The aim of this search is to find which of 8 crystals of the ReO3 type has a Young's modulus of 281.8 GPa, within 10.0 GPa. The Young's modulus is calculated for one candidate at a time with PET-OMat-S in UPET. Earlier calculations provide the mean nearest-neighbour distance for every candidate, as set out in the following table.

| candidate | mean nearest-neighbour distance (Å) |
|---|---|
| YBr3 | 2.7923 |
| Cu3N | 1.9058 |
| MoO3 | 1.9074 |
| YH3 | 2.1290 |
| YCl3 | 2.6402 |
| OsO3 | 1.8862 |
| YF3 | 2.1870 |
| WO3 | 1.9286 |

Within crystals of the ReO3 type, earlier results suggest that the Young's modulus is mostly lower where the mean nearest-neighbour distance is larger. The candidates are chosen with this in mind.

The search started from YBr3, for which the calculated Young's modulus is 36.0 GPa. Because the result is too low, a candidate with a smaller mean nearest-neighbour distance followed, namely YH3 with 2.1290 Å. The calculated value is 40.1 GPa. The result lies below the target. Accordingly, OsO3 was selected, whose mean nearest-neighbour distance of 1.8862 Å is smaller. Its calculation yielded 306.3 GPa. A linear estimate from the last two results suggests a mean nearest-neighbour distance of roughly 1.9085 Å. The closest remaining candidate is MoO3, with 1.9074 Å, whose calculation yielded 284.5 GPa. This identifies the crystal sought, and no further candidates need to be examined.